The task is to determine the biaxial strain in the (001) plane that brings the in-plane stress of Si3Ge2Sn (Imm2) to 1.15 GPa ± 0.10 GPa, by calculations with PBE in VASP. Only the settings -1, -0.5, +0.5 and +1 % can be computed.

Starting at -0.5 %, the calculation returns -0.64 GPa.

The current result is too low, and more stretching needs more tensile stress. This points to +0.5 % as the next setting. The run there gives 0.62 GPa.

A linear estimate from the last two results puts the target near +0.92 %. The closest setting available, +1 %, gives 1.21 GPa.

The target was 1.15 GPa. This result is within the tolerance, so no further run is needed.